Which pressure gives BP (zinc blende) a width of the top valence band of 6.56 eV? The tolerance is 0.05 eV. Runs with r2SCAN in the unnamed plane-wave code settle this. Each run must use one of the settings -2, -1, 0, 0.9, 2.1, 4.5, 9, 15, 22.5 and 30 GPa.

The first run, at -2 GPa, gives 5.67 eV. The opening run used the extreme setting at one end. Its value lay below the target. The remaining candidates all lie on one side of it. Of these, 2.1 GPa comes next. It yields 5.81 eV. By a linear estimate, the target lies near 24.06 GPa. The next run uses 22.5 GPa, which is nearest. It gives 6.41 eV. A straight line through the last two runs reaches the target at about 27.60 GPa. The nearest available setting is 30 GPa. It gives 6.59 eV. The result matches the target of 6.56 eV within the tolerance. The search stops after four runs.